Here is our question. At which share of Sn replaced by Si does the density of Ti4PdPt3Sn4 (P-43m) reach 9.279 g/cm³, within 0.070 g/cm³? We answer it with rSCAN calculations in VASP. Keep in mind that only a few settings are available. They are 0, 25, 50, 75 and 100 %.

First we try 100 %. We obtain 8.212 g/cm³.

A result that is too low at the outermost setting leaves only one direction open. The subsequent run therefore used 50 %, for which the value was 8.937 g/cm³.

Let us use a straight line through the last two results. It suggests about 26 %. The closest setting we can run is 25 %. The result there is 9.261 g/cm³.

The result is close enough to the target of 9.279 g/cm³. We can stop the search now.

Here are all the runs from this text, one per row, in the order they were made.

```
share replaced (%)  density (g/cm³)
100                           8.212
50                            8.937
25                            9.261
```